The question addressed here is at which pressure the maximum atomic spin moment of CrSb (NiAs type) reaches 2.17 μB, within 0.02 μB, and it is answered by LDA calculations in VASP 6.6.1. Calculations are available only at 0, 5, 10 and 15 GPa, so the answer can be given only in terms of these settings.

A first calculation at 0 GPa gives a value of 2.29 μB. The opening run used a setting at the limit of the range, and its value turned out to be too high. This left only one side of the range open, so the search moved on to 10 GPa, where the value was 2.06 μB.

A linear estimate from the two latest runs gives about 5.2 GPa for the target, and the nearest available setting, 5 GPa, produces 2.16 μB. The search concludes at 5 GPa with a value of 2.16 μB, meeting the target of 2.17 μB after three runs.

For reference, the table that follows lists every run discussed so far, arranged in the sequence in which it was performed.

| pressure (GPa) | max. spin moment of an atom (μB) |
|---|---|
| 0 | 2.29 |
| 10 | 2.06 |
| 5 | 2.16 |